The aim is the pressure that brings the width of the top valence band of KZnF3 (cubic perovskite) to 1.75 eV, within 0.03 eV. Calculations with PBEsol in the unnamed code answer this. The accessible settings are limited to -2, -1, 0, 0.3, 0.7, 1.5, 3, 5, 7.5 and 10 GPa.

The first run, at 0 GPa, gives 1.82 eV.
This exceeds the target, and a single point does not show which way to move. A run at −2 GPa gives 1.67 eV.
A straight line through the last two runs reaches the target at about −0.93 GPa. The nearest available setting, −1 GPa, gives 1.74 eV.
This meets the target within tolerance, which ends the search.

All runs described above are listed below in the order in which they were performed.

```
pressure (GPa)  top valence band width (eV)
0                                      1.82
−2                                     1.67
−1                                     1.74
```